Suppose we need the mean nearest-neighbour distance of Al2GaIn4P7 (R3m) to be 2.4150 Å, within 0.0010 Å. We find the strain along [0001] under uniaxial stress that achieves this by calculating with PBEsol in VASP at one setting after another. Keep in mind that the search is limited to the settings -3, -2, -1 and 0 %, because runs can only be carried out at these.

We begin at 0 % and obtain 2.4238 Å.

The result so far is too high. Since stretching a crystal usually moves its atoms apart, the next setting should lie on the side that corrects this, so we ran −2 %, which gave 2.4126 Å.

The results at −2 % and 0 % bracket the target. A run at −1 %, between the two, gives 2.4180 Å.

Neither −2 % nor −1 % gives a result within the tolerance, although the target of 2.4150 Å lies between them and they are neighbours among the available settings. We therefore take −2 % as the closest, with 2.4126 Å. If the result changed linearly between the two, the target would be reached at about −1.6 %.